This search goes through 13 crystals of three elements until one reaches a maximum zone-centre phonon frequency without LO shift of 571.35 cm⁻¹ within 20.00 cm⁻¹. Calculations use PBEsol in CP2K 2026.2, one candidate at a time. Previous calculations provide the volume per atom of every candidate, as listed below.

| candidate | structure | volume per atom (Å³) |
|---|---|---|
| LuPdSb | half-Heusler | 22.58 |
| SrAlSn | P-6m2 | 29.40 |
| InAgS2 | I-42d | 24.16 |
| BaCdPb2 | Amm2 | 37.34 |
| TiWC2 | P-6m2 | 11.72 |
| ZrSnSe4 | Imma | 26.59 |
| ZnCuP | half-Heusler | 14.71 |
| BaSiO3 | cubic perovskite | 11.12 |
| TiWC2 | Pmm2 | 10.43 |
| BaPbO3 | Imma | 16.52 |
| ScNbO4 | P-4m2 | 10.46 |
| HfSnTe4 | Imma | 32.25 |
| VMoSi | half-Heusler | 16.10 |

Among crystals of three elements, a larger volume per atom has mostly gone with a lower maximum zone-centre phonon frequency without LO shift in earlier results. The search uses this to pick candidates.

Starting with LuPdSb, we obtain a maximum zone-centre phonon frequency without LO shift of 164.99 cm⁻¹. Too low. The next candidate, TiWC2 (Pmm2), has a smaller volume per atom of 10.43 Å³ and gives 644.37 cm⁻¹. A straight line through the two latest results suggests a volume per atom of about 12.28 Å³. The next run is for TiWC2 (P-6m2), at 11.72 Å³, and gives 737.88 cm⁻¹. The result for TiWC2 (P-6m2) moved away from the target, against the rule of thumb, so the volume per atom is not all that counts. Since the value is too high, we choose BaPbO3, whose volume per atom is larger at 16.52 Å³. The result is 569.60 cm⁻¹. This is within tolerance: BaPbO3 gives 569.60 cm⁻¹ for a target of 571.35 cm⁻¹, after four runs.